How to set the strain along [110] under uniaxial stress so that SiC (zinc blende) reaches a chosen band gap

We want the strain along [110] under uniaxial stress at which SiC (zinc blende) has a band gap of 2.113 eV, give or take 0.020 eV. The runs below use G0W0@PBE in VASP 6.6.1. Before these calculations, the structures had been relaxed with a different method, PBEsol. For this one, runs can be done at 0, +1, +2 and +3 % and nowhere in between.

A first calculation at 0 % comes out at 2.222 eV.

Too high on the first try, and that try was already at one end of the range. So the remaining candidates all lie on one side, and the next run uses +1 %, giving 2.126 eV.

That is within the tolerance, so the search stops here.